GaIn3N4 (Cm): adjusting share of In replaced by Al to reach a given volume per atom

Target: a volume per atom of 13.100 Å³ for GaIn3N4 (Cm), to within 0.200 Å³, by varying the share of In replaced by Al. Calculations were done with r2SCAN in the unnamed code. Calculations can only be run at the following settings: 0, 33.3, 66.7 and 100 %.

The first run, at 100 %, gives 10.649 Å³. Starting from an extreme setting gave a value below the target. That leaves only the settings on one side, and 33.3 % comes next, at 13.097 Å³. Close enough to 13.100 Å³, so the search is complete.